Cu (fcc): adjusting the pressure to reach a set melting point

The task in this exercise is to find the pressure that brings the melting point of Cu (fcc) to 1596.22 K, to within 30.00 K, using PBEsol as implemented in VASP 6.6.1. A machine-learned potential gave a first melting point, which was then corrected to PBEsol. Calculations are available only at the following settings: 0, 4, 8 and 16 GPa.

At 0 GPa, the first result is 1407.22 K. Our first choice was an extreme setting, and it produced a value that is too low. Only one side of the range is left to search. Running 8 GPa gives 1712.47 K. Fitting a straight line to the last two results puts the target at roughly 5.0 GPa. Running at 4 GPa, the nearest setting, gives 1575.23 K. This is within the tolerance, so the search ends.